Which of 10 crystals of space group Pm that contain nitrogen reaches a density of 4.85 g/cm³ within 0.10 g/cm³? I address this with PET-OMAD-S+D3(BJ) calculations in UPET 0.3.1, one candidate after another.

Each candidate's mean atomic mass is known in advance, as listed in the following table.

```
candidate   mean atomic mass (u)
ScAl3Ga4N8                    32
Si5GeN8                       23
AlGa6InN8                     42
ScAl7N8                       22
SiGe5N8                       36
Si5PbN8                       33
SiGePbN4                      52
Mg2SiSnN4                     31
AlGaIn4N6                     53
Si5SnN8                       27
```

I guide the selection by a trend seen in earlier results for crystals of space group Pm that contain nitrogen: a higher mean atomic mass mostly comes with a higher density.

1. The first candidate is Mg2SiSnN4, for which I obtain 4.33 g/cm³.
2. The value lies below the target, so I select SiGe5N8, with a higher mean atomic mass of 36 u. I find 5.03 g/cm³.
3. Following a straight line through the last two results, the target should lie near a mean atomic mass of 35 u. The closest remaining candidate, Si5PbN8 at 33 u, gives 4.88 g/cm³.

This crystal matches the target of 4.85 g/cm³ within the tolerance, so it is the one I was looking for. The search took three runs.